**Finding a match for a given mean nearest-neighbour distance in crystals of space group R-3m that contain hydrogen**

There are 11 crystals of space group R-3m that contain hydrogen. We need one with a mean nearest-neighbour distance of 1.928 Å within 0.020 Å. Each candidate is run separately with PET-OMat-S in UPET 0.3.1. The table lists the known mean atomic mass of each candidate.

```
candidate  mean atomic mass (u)
ZrHfV2H8                   31.6
NaAsH6                     13.0
AlGa3H12                   15.5
BaHfH6                     40.2
TiNbH4                     24.1
LaScH4                     31.3
LaNdH6                     36.1
HfPbH6                     49.0
Hf2HC                      92.5
CaHfH6                     28.1
SrHfH6                     34.0
```

Earlier results for crystals of space group R-3m that contain hydrogen show that a higher mean atomic mass mostly goes with a larger mean nearest-neighbour distance. This guides the choice.

Run 1 is CaHfH6. The mean nearest-neighbour distance comes out at 1.992 Å. Too high, so we look for a lower mean atomic mass. TiNbH4 has 24.1 u. It gives 1.928 Å. This crystal fits the target 1.928 Å. The search ends here, after two runs.